For Mg2ZnCdSeS3 (Cm), the biaxial strain in the (001) plane is varied until the density equals 3.56 g/cm³ within 0.01 g/cm³. All runs use SevenNet-0+D3(BJ) in SevenNet. Only the settings -2.4, -1.2, 0, +1.2 and +2.4 % can be used for runs.

The first run is made at 0 %. Result: 3.61 g/cm³. So far the result is too high. It is known that stretching a crystal usually lowers its density. The next setting was therefore +2.4 %, which gave 3.56 g/cm³. This is close enough to the target. The search was completed in two runs.